## The maximum zone-centre phonon frequency without LO shift of crystals that contain aluminium: finding a suitable crystal

The problem is to find which of 15 crystals that contain aluminium has a maximum zone-centre phonon frequency without LO shift of 264.60 cm⁻¹, within 20.00 cm⁻¹. The maximum zone-centre phonon frequency without LO shift is calculated with MACE-MPA-0 in MACE, for one candidate at a time. The volume per atom of each candidate is known from earlier calculations and is listed in the following table.

| candidate | volume per atom (Å³) |
|---|---|
| TiAl2BiO6 (P4/mmm) | 10.427 |
| Al2In4Sb2PN3 (Pm) | 21.457 |
| GdAlHg (P6_3/mmc) | 23.080 |
| ZnAlCo (half-Heusler) | 15.034 |
| Ti2Cr2AlN3 (P6_3mc) | 10.418 |
| La2TiAl3O9 (Cmmm) | 10.614 |
| TiAl3Co3Mo (R-3m) | 13.189 |
| Ti2Al5Ni (P2) | 15.366 |
| Al3NiCuPt (P3m1) | 13.228 |
| Al8AsP7 (R3) | 19.571 |
| AlGaB2N4 (P-42m) | 8.336 |
| Li2AlAuAs2 (R3m) | 18.821 |
| Al2GaAsN2 (P2_1) | 14.132 |
| TiAl2Ag (P4/mmm) | 15.918 |
| AlGa3SbN3 (P3m1) | 15.396 |

Earlier results for crystals that contain aluminium show that those with a larger volume per atom mostly have a lower maximum zone-centre phonon frequency without LO shift. This guides the choice of the next candidate. The search starts at Al2In4Sb2PN3, whose calculated maximum zone-centre phonon frequency without LO shift is 615.44 cm⁻¹. Too high a value calls for a larger volume per atom. The next candidate is GdAlHg, at 23.080 Å³, and it yields 263.76 cm⁻¹. This meets the requirement, and the search is complete after two runs.